# Matching a target formation energy within crystals that contain cobalt

Using PBE in GPAW, we calculate the formation energy of 10 crystals that contain cobalt one by one until one reaches -0.169 eV/atom within 0.030 eV/atom.

We start from the mean atomic mass, which the table gives for each candidate.

| candidate | structure | mean atomic mass (u) |
|---|---|---|
| V2CoNiSi8 | C2/m | 37 |
| Ti5Co | R-3m | 50 |
| InCo4Bi | P-6m2 | 93 |
| CoAuPtSn | F-43m | 142 |
| Al4CoCu | P4/mmm | 38 |
| CoCu2Ru | Heusler | 72 |
| TaCo3 | R-3m | 89 |
| Fe2Co2Ni3Pt | Pmm2 | 75 |
| Fe4Co3Pd | Cmmm | 63 |
| MnCoB8 | P2/m | 20 |

The search draws on earlier results for crystals that contain cobalt, in which the formation energy is mostly higher where the mean atomic mass is higher.

For Fe2Co2Ni3Pt, the first candidate, we obtain a formation energy of -0.096 eV/atom. Since the value lies above the target, we choose a lower mean atomic mass and calculate CoCu2Ru (72 u), which gives 0.390 eV/atom. With CoCu2Ru, the value moves away from the target despite the rule of thumb. The mean atomic mass is thus not the only factor, and we go on. Since the value lies above the target, we choose a lower mean atomic mass and calculate MnCoB8 (20 u), which gives -0.162 eV/atom. That matches the target of -0.169 eV/atom, and the search stops after three runs.